Here we search for one setting. What strain along [001] under uniaxial stress brings the density of Mg2C (antifluorite) to 2.63 g/cm³? We accept any result within 0.01 g/cm³. The runs use CP2K 2026.2 with LDA. We can only run the calculation at a fixed set of settings. These are -3.6, -2.4, -1.2 and 0 %.

We begin with a run at 0 %. It returns 2.57 g/cm³.

So far the value is too low. Since stretching a crystal usually lowers its density, the search moves to −2.4 %. That run gives 2.63 g/cm³.

That meets the tolerance. No further runs are needed.